At which biaxial strain in the (11-20) plane does the volume per atom of Se (P3_221) come to 24.920 Å³, within 0.050 Å³? To answer this, PBE+D3(BJ) calculations are run in VASP 6.6.1 at several settings. No run can be made at settings other than -2, -1, 0, +1 and +2 %.

The starting point is 0 %, and the result there is 24.433 Å³. A result that is too low can be corrected with a known relation, namely that stretching a crystal usually gives it more volume. Following it, the search continues at +2 %, which gives 24.950 Å³. The search is complete after two runs, because this value is within the tolerance.